## Search over share of Te replaced by S for a target lattice parameter b in Ba2GeTe2Se2 (P2_1/m)

At which share of Te replaced by S does the lattice parameter b of Ba2GeTe2Se2 (P2_1/m) come to 7.1545 Å, within 0.0070 Å? r2SCAN calculations in VASP were used to find out. Runs were possible only at 0, 25, 50, 75 and 100 %.

The search started at 50 %, which gave 7.2367 Å. This was too high. With only one run, the direction was not yet known, so a second run was made at 75 %. It gave 7.1582 Å. This was within the tolerance, and the search ended after two runs.